We require a crystal, from 10 crystals of space group Im-3m, whose Young's modulus is 218 GPa (tolerance 7 GPa). Each candidate is calculated in turn with UPET at the PET-OMat-S level. The table below lists the mean nearest-neighbour distance of every candidate, as obtained in earlier calculations.

| candidate | mean nearest-neighbour distance (Å) |
|---|---|
| Mn3Fe5 | 2.44 |
| Al4RhIr3 | 2.61 |
| AlFe3Co4 | 2.47 |
| Al12CuPt3 | 2.76 |
| Li3MgAg4 | 2.80 |
| Mg7Pd3 | 2.73 |
| Sc4AlRu3 | 2.81 |
| HfGa4 | 2.70 |
| NiAu4 | 2.51 |
| TiAl3Ni4 | 2.53 |

Past results for crystals of space group Im-3m suggest that a larger mean nearest-neighbour distance mostly means a lower Young's modulus, and this is used to guide the search. First candidate: HfGa4, giving a Young's modulus of 49 GPa. This is below the target, so a crystal with a smaller mean nearest-neighbour distance was chosen next: Mn3Fe5, whose mean nearest-neighbour distance is 2.44 Å. It gives 219 GPa. The result lies within tolerance of the target of 218 GPa, so the search closes with this crystal.